# A screen of crystals that contain aluminium by bulk modulus

The question here is which of 10 crystals that contain aluminium reaches a bulk modulus of 213.81 GPa, give or take 2.00 GPa. We calculated the bulk modulus one candidate at a time, using HSE12s in the unnamed code. Earlier calculations give us the mean nearest-neighbour distance of each candidate, listed in the following table.

```
candidate   structure  mean nearest-neighbour distance (Å)
AlGaCu2O4        R-3m                                1.874
AlGaAu2O4        R-3m                                1.984
Al2NiPt       Heusler                                2.571
Al4Co2RhRu     I4/mmm                                2.489
AlGaAg2O4        R-3m                                1.985
Al4Co2AgRu     I4/mmm                                2.461
Al2NiCu       Heusler                                2.523
Al2NiAg       Heusler                                2.622
Al3NiAg2       P4/mmm                                2.653
Al3NiCu2       P4/mmm                                2.523
```

Previous results for crystals that contain aluminium suggest that the mean nearest-neighbour distance and the bulk modulus tend to move in opposite directions: a larger mean nearest-neighbour distance mostly means a lower bulk modulus. We let this guide our choice.

We started with Al2NiPt, which gives 188.34 GPa. This is lower than we want, so we went to Al4Co2RhRu, whose mean nearest-neighbour distance of 2.489 Å is smaller. We get 214.48 GPa. So this is the crystal we were looking for.